Which of 13 crystals of four elements has a minimum optical phonon frequency of 27.5 cm⁻¹, within 5.0 cm⁻¹? To find out, we calculate the minimum optical phonon frequency for one candidate after another with PET-OMAD-S in UPET 0.3.1. We start from the bulk modulus of each candidate, which earlier calculations provide, as shown in the following table.

| candidate | bulk modulus (GPa) |
|---|---|
| ScAl2InSb4 (Pmm2) | 46.9 |
| AlIn2AsN2 (I-4m2) | 111.2 |
| Mg3Hg4Se5S2 (R3m) | 50.2 |
| TiVW2S8 (Cmm2) | 116.8 |
| ScV2GaO8 (P-1) | 127.2 |
| Zr2TaC2N (P3m1) | 243.6 |
| HfPd2PtGe2 (P2/m) | 153.2 |
| YSc2InN4 (I4/mmm) | 182.7 |
| SrMg2InSn (I4mm) | 37.8 |
| TiAlIrRu (F-43m) | 220.7 |
| Cd2HgSe2S (Imm2) | 53.6 |
| Ga5SbAsP3 (R3m) | 67.3 |
| BaPb3Se2S2 (R-3m) | 48.0 |

Earlier results for crystals of four elements show that those with a higher bulk modulus mostly have a higher minimum optical phonon frequency, and this guides which candidate to try next.

The first candidate is Ga5SbAsP3, and its minimum optical phonon frequency comes out as 39.1 cm⁻¹. That is too high, so a crystal with a lower bulk modulus is next: Mg3Hg4Se5S2, whose bulk modulus is 50.2 GPa. It gives 14.6 cm⁻¹. A straight line through the last two results puts the target at a bulk modulus of about 59.2 GPa. Of the remaining candidates, Cd2HgSe2S comes nearest with 53.6 GPa, and it gives 27.1 cm⁻¹. That matches the target of 27.5 cm⁻¹ closely enough, and this crystal is the one the search was after.